We set out to find which of 9 crystals of space group P3m1 that contain carbon has a bulk modulus of 215 GPa, within 8 GPa, calculating the bulk modulus with PBEsol in the unnamed plane-wave code for one candidate at a time.

Earlier calculations have already given the formation energy for every candidate, and these values are collected in the following table.

```
candidate,formation energy (eV/atom)
SiSnC2,0.398
AlInCO,-0.425
ZrAl2W3C2,-0.226
Ta3MoC2,-0.547
TiNb4CN4,-1.171
AlWAsC,0.350
Ta3VCN3,-1.051
Ge2Pb3C,0.814
Ta2VMoC2,-0.499
```

Earlier results for crystals of space group P3m1 that contain carbon show that those with a higher formation energy mostly have a lower bulk modulus, and this was used to guide the choice of candidates.

1. A first calculation, for AlInCO, yielded a bulk modulus of 116 GPa.
2. This is too low, so we turned next to a crystal with a lower formation energy, namely TiNb4CN4, whose formation energy is -1.171 eV/atom. It gave 312 GPa.
3. This is too high, so we turned next to a crystal with a higher formation energy, namely Ta2VMoC2, whose formation energy is -0.499 eV/atom. It gave 262 GPa.

After three runs, the search closes without finding the crystal it was looking for. The rule behind the search, applied to the results so far, calls for a formation energy between -0.499 eV/atom and -0.425 eV/atom, but no candidate that remains untried lies within those bounds. Of the crystals computed, Ta2VMoC2 came closest, with 262 GPa.